### Setting the lattice parameter c of Ca2ZnN2 (I4/mmm) through the share of Ca replaced by Ba

At which share of Ca replaced by Ba does the lattice parameter c of Ca2ZnN2 (I4/mmm) come to 12.691 Å, within 0.010 Å? I answered this with calculations using MACE-MPA-0 in MACE. Only 0, 25, 50, 75 and 100 % can be used as settings.

A first run at 75 % results in 12.885 Å. The first result exceeds the target. To find out which way to go, I made a second run at 50 % and obtained 12.830 Å.

The change was in the right direction but too small. Going further, to 25 %, gives 12.731 Å. That moved the result toward the target without reaching it, so the next run was further along, at 0 %. It yields 12.696 Å. The value is within the tolerance, so the search was complete after four runs.